Which of 11 crystals that contain oxygen has a volume per atom of 13.861 Å³, within 0.200 Å³? We calculate the volume per atom one candidate at a time with PBE in GPAW.

Each candidate's mean atomic mass, known in advance, is given in the table.

| candidate | mean atomic mass (u) |
|---|---|
| Li4NbO4 (I4/m) | 20.52 |
| LuInSi2O7 (C2) | 41.63 |
| ZrNb2Pb3O9 (Cmm2) | 69.51 |
| MgCdWMoO8 (P2) | 45.37 |
| TiFe3O6 (R3) | 31.14 |
| ZrHf2NbO8 (Pmm2) | 55.76 |
| LaLuAl2O6 (P-3m1) | 46.38 |
| Mg4SiGeO8 (P3m1) | 23.28 |
| In5CuO8 (F-43m) | 54.69 |
| SrSb2O6 (P-31m) | 47.46 |
| LaOF (half-Heusler) | 57.97 |

The choice of the next candidate follows a trend seen in earlier results for crystals that contain oxygen: a higher mean atomic mass mostly accompanies a larger volume per atom.

For MgCdWMoO8, the first candidate, the volume per atom comes out as 12.088 Å³. This is too low, so a crystal with a higher mean atomic mass follows: LaOF, with 57.97 u. It gives 15.962 Å³. The last two results, joined by a straight line, point to a mean atomic mass of roughly 51.14 u. In5CuO8, with 54.69 u, is nearest among those left and returns 13.797 Å³. With the target of 13.861 Å³ met, this crystal is the one sought, found after three runs.